Here we search for the shear strain between [110] and [001] that brings the mean nearest-neighbour distance of K2PtBr6 (Fm-3m) to 2.780 Å, to within 0.001 Å. Each trial is a calculation with PBE in CP2K 2026.2. Only 0, +1.2, +2.4 and +3.6 % are available as settings for the runs, and any answer must be chosen from among them.

Our first calculation, at 0 %, yields 2.785 Å. Since the first run sat at the edge of the available settings and its value was too high, all remaining candidates lie on one side. Of these, +1.2 % comes next, and it gives 2.780 Å. The result lies within the tolerance, which means the search is finished. Reaching 2.780 Å took two runs.